Here is our question. Which of 12 crystals of space group P3m1 that contain selenium has a band gap of 0.823 eV, within 0.080 eV? We calculate the band gap for one candidate at a time, using SCAN in VASP. The structures used here were not relaxed with the same method. They were relaxed beforehand with r2SCAN. Each candidate has a known mean atomic mass. The following table lists them.

```
candidate    mean atomic mass (u)
Hg3Te2Se                      156
MgZn2Se3                       65
ZnHgSeS                        94
ZrHfTiSe6                      88
Zn2CdSe3                       80
Cd2TeSe                       108
Cd4Hg2TeSe5                   114
Zn4Hg2TeSe5                    99
ZnCdSeS                        72
Mg3Zn3Se2S4                    46
MgSn2Pb3Se6                   113
ZnHgSe2                       106
```

Earlier work on crystals of space group P3m1 that contain selenium gives us a hint. If the mean atomic mass is higher, the band gap is mostly smaller. We follow this hint when choosing. Let us begin with Cd4Hg2TeSe5. Its band gap is 0.000 eV. This falls short of the target. Next we look for a lower mean atomic mass. We take ZrHfTiSe6, whose mean atomic mass is 88 u. It yields 0.000 eV. The result is below what we want. We turn to ZnCdSeS, which has a lower mean atomic mass of 72 u. Its calculation gives 1.605 eV. A linear estimate from the last two results places the target near a mean atomic mass of 80 u. The closest remaining candidate is Zn2CdSe3, at 80 u, giving 1.212 eV. After four runs, the search has not found the crystal it was looking for. The search rule and the results so far both point to a mean atomic mass between 80 u and 88 u. We checked the remaining candidates against this range. None of them falls inside it. For comparison, the closest result was 1.212 eV, for Zn2CdSe3.